Search for the pressure that gives Ba2ZrTiO6 (Fm-3m) the wanted maximum zone-centre phonon frequency without LO shift

Using VASP with PBE, a series of runs for Ba2ZrTiO6 (Fm-3m) was made to locate the pressure that gives a maximum zone-centre phonon frequency without LO shift of 850 cm⁻¹ to within 10 cm⁻¹. At 0, 5, 10 and 20 GPa, and at no other setting, runs could be performed.

The first run, at 10 GPa, gives 817 cm⁻¹. This is below the target, and since a single run does not show which direction to take, a second run follows at 0 GPa, giving 749 cm⁻¹. That step led away from the target. On the other side, at 20 GPa, the value is 873 cm⁻¹. For the neighbouring settings 10 GPa and 20 GPa, the results lie on either side of 850 cm⁻¹, yet neither is close enough. The search therefore ends without a match. The nearest result, 873 cm⁻¹, belongs to 20 GPa, and a linear estimate puts the target at about 15.9 GPa.